Target: a band gap of 0.89 eV ± 0.01 eV for ZnSnO3 (C2/m). Parameter varied: strain along [001] under uniaxial stress. Method: LDA, VASP 6.6.1. No setting other than -3, -1.5, 0, +1.5 and +3 % can be used in the runs.

At +1.5 % the first result is 0.93 eV. The result lies above the target. A single run cannot indicate the direction of change, so a second is made at +3 %, returning 0.96 eV. The last two runs, joined by a straight line, place the target at about -0.5 %. At 0 %, the nearest setting available, the result is 0.89 eV. This is within the tolerance, and the search ends.